The task is to find, among 16 crystals that contain titanium, one whose formation energy equals -0.742 eV/atom within 0.090 eV/atom. Each candidate is calculated in turn with GPAW at the PBE level.

The table below lists the candidates together with their mean nearest-neighbour distance, as obtained in earlier calculations.

| candidate | structure | mean nearest-neighbour distance (Å) |
|---|---|---|
| Ti3Al3Ru2 | Pmm2 | 2.6265 |
| TiMo | CsCl type | 2.7412 |
| TiGe | NiAs type | 2.6294 |
| Ti7NbC4 | R3m | 2.1094 |
| Ba3Ti2SnO9 | Cmmm | 2.1736 |
| HfTi2GeO8 | Cm | 1.9426 |
| TiNb3SiC3 | P3m1 | 2.2501 |
| TiNb2N3 | I4/mmm | 2.1470 |
| TiWC | Pna2_1 | 2.1085 |
| CaTi2PbO6 | P4/mmm | 2.1244 |
| Ti3NbSi4 | Pmmm | 2.6032 |
| TiSn3S8 | R-3m | 2.5250 |
| ZrTiSe4 | P2_1 | 2.5858 |
| ZrHfTi2O8 | P2 | 1.9648 |
| SrTi2SnO6 | Fm-3m | 2.1359 |
| TiAlCoNi | P4mm | 2.5195 |

The choice is guided by earlier results for crystals that contain titanium, in which the formation energy is mostly higher where the mean nearest-neighbour distance is larger.

1. A first calculation is made for TiSn3S8, giving -0.566 eV/atom.
2. Since the result is too high, a smaller mean nearest-neighbour distance is required. The candidate TiNb3SiC3 (2.2501 Å) gives -0.692 eV/atom.

This is the crystal that was sought, and the search ends after two runs.